Which of 8 crystals that contain tellurium has a minimum direct gap of 1.5 eV, within 0.1 eV? To find out, we run PBE+D3 calculations in CP2K, one candidate per run. What we have to start with is the mean atomic mass of each one:

| candidate | structure | mean atomic mass (u) |
|---|---|---|
| GaInTeSe | P-6m2 | 97.78 |
| Zn2HgTe2Se | I-4m2 | 110.92 |
| MgCd2Te3 | I-4m2 | 105.32 |
| GaTe | P6_3/mmc | 98.66 |
| MgZn2Te3 | I-4m2 | 89.64 |
| MgHg2Te3 | I-4m2 | 134.71 |
| Zn2CdTe3 | P3m1 | 104.33 |
| CuTeCN | R3m | 54.29 |

Here is what guides the choice: among crystals that contain tellurium, a higher mean atomic mass mostly goes with a smaller minimum direct gap, going by earlier results.

We start with MgCd2Te3, whose minimum direct gap comes out as 1.2 eV. This undershoots. The search turns to MgZn2Te3, whose mean atomic mass is lower at 89.64 u. The result is 1.5 eV. So the search is over, since this crystal is the one being looked for.